We search 10 films with (110) faces that contain oxygen for a minimum direct gap of 4.232 eV, within 0.100 eV, and calculate the minimum direct gap for one candidate at a time with r2SCAN in VASP 6.6.1.

The table below lists the mean nearest-neighbour distance for each candidate, taken from earlier calculations.

| candidate | crystal structure | film | mean nearest-neighbour distance (Å) |
|---|---|---|---|
| K2O(110) | antifluorite | 6.7 Å | 2.6822 |
| MgO(110) | rock salt | 14.9 Å | 2.0546 |
| YAsO4(110) | I4_1/amd | 10.0 Å | 1.7944 |
| Li2SiO3(110) | Cmc2_1 | 14.0 Å | 1.7028 |
| Ba2MgSO6(110) | Fm-3m | 8.2 Å | 1.9427 |
| Si2N2O(110) | Cmc2_1 | 9.4 Å | 1.6466 |
| TiO2(110) | rutile | 9.8 Å | 1.8895 |
| LuPO4(110) | I4_1/amd | 9.6 Å | 1.6561 |
| Ba2YNbO6(110) | Fm-3m | 11.9 Å | 2.1565 |
| GeO2(110) | I-42d | 5.4 Å | 1.6953 |

The choice follows a trend from earlier results. In films with (110) faces that contain oxygen, the minimum direct gap is mostly smaller when the mean nearest-neighbour distance is larger.

For the first candidate, Li2SiO3(110), we obtain 5.044 eV. Since the last value is too high, the next candidate is Ba2MgSO6(110), with a larger mean nearest-neighbour distance of 1.9427 Å. We obtain 1.633 eV. A straight line through the last two results places the target at a mean nearest-neighbour distance of about 1.7599 Å. Of the remaining candidates, YAsO4(110) comes closest (1.7944 Å), and it gives 4.274 eV. The result falls within the tolerance, so this is the crystal the search is after.